The question for K2TeO3 (P-3) is at which biaxial strain in the (0001) plane its maximum zone-centre phonon frequency without LO shift reaches 758.2 cm⁻¹, within 1.0 cm⁻¹. I am answering it with PBEsol calculations in VASP. I have set up calculations at -4.5, -3, -1.5 and 0 % only. Settings between these values are not possible.

My first calculation was at 0 %. The result is 745.4 cm⁻¹. First run: extreme setting, value too low. Remaining settings lie on one side. Run at −1.5 % gives 751.2 cm⁻¹. The linear estimate from the last two runs is about −3.3 %. At −3 %, the nearest setting I can use, the result is 758.5 cm⁻¹. With that, the target of 758.2 cm⁻¹ is met within the tolerance, after three runs in total.

The runs described in this report are summarised below in the order they were made.

| strain (%) | max. phonon at Γ, no LO shift (cm⁻¹) |
|---|---|
| 0 | 745.4 |
| −1.5 | 751.2 |
| −3 | 758.5 |